Screening crystals of space group Cm for a target minimum direct gap

We search 12 crystals of space group Cm for a minimum direct gap of 1.498 eV, within 0.200 eV. One candidate is calculated at a time, with B3LYP in VASP 6.6.1. The crystal structures were relaxed with PBEsol before these calculations.

Each candidate's mean atomic mass is already known. It is listed below.

| candidate | mean atomic mass (u) |
|---|---|
| YSc2In3N6 | 50.61 |
| MgZnCd2O4 | 47.31 |
| Al3Ga2InAs6 | 65.40 |
| YAl3N4 | 28.23 |
| Sc2AlGaO6 | 28.26 |
| TaNb3Sb2As2 | 106.63 |
| NbVO5 | 31.98 |
| Al3InN4 | 31.47 |
| ScAl3N4 | 22.74 |
| GaAl3N4 | 25.84 |
| Al3Ga2InSb6 | 88.81 |
| Y2ScAlGaN5 | 38.95 |

In earlier results for crystals of space group Cm, the mean atomic mass and the minimum direct gap mostly move in opposite directions. A higher mean atomic mass points to a smaller minimum direct gap. This guides the search. First we calculate Al3InN4. The minimum direct gap is 4.013 eV. Too high. We pick a candidate with a higher mean atomic mass, Al3Ga2InAs6 (65.40 u). The result is 2.008 eV. Above the target, so we move to a higher mean atomic mass. Al3Ga2InSb6 has 88.81 u and gives 1.400 eV. The search is complete. This is the crystal it was looking for.